**Identification of a crystal with a given volume per atom among crystals of space group R-3m that contain selenium**

Among 13 crystals of space group R-3m that contain selenium, we seek a crystal whose volume per atom equals 27.84 Å³ to within 0.50 Å³. Candidates are calculated one after the other with PBEsol, using GPAW. The following table lists the candidates together with the mean atomic mass of each, already known.

| candidate | mean atomic mass (u) |
|---|---|
| Ge2SeS | 64.1 |
| AgAsSe2 | 85.2 |
| Rh3Pb2Se2 | 125.9 |
| CsScSe2 | 84.0 |
| ZnNiSe2 | 70.5 |
| FeSe | 67.4 |
| AgSbSe2 | 96.9 |
| SrMgSe2 | 67.5 |
| LaTlSe2 | 125.3 |
| CsPt2Se3 | 126.7 |
| Ge2TeSe | 88.0 |
| LiVSe2 | 54.0 |
| Mn2SeO | 51.2 |

Earlier results for crystals of space group R-3m that contain selenium show that those with a higher mean atomic mass mostly have a larger volume per atom. This guides the choice of the next candidate.

The search begins with Rh3Pb2Se2. Its volume per atom is 19.49 Å³.

The value lies below the target. Choosing a higher mean atomic mass, the next candidate is CsPt2Se3 at 126.7 u, giving 28.04 Å³.

The crystal sought has thereby been found, after two runs in total.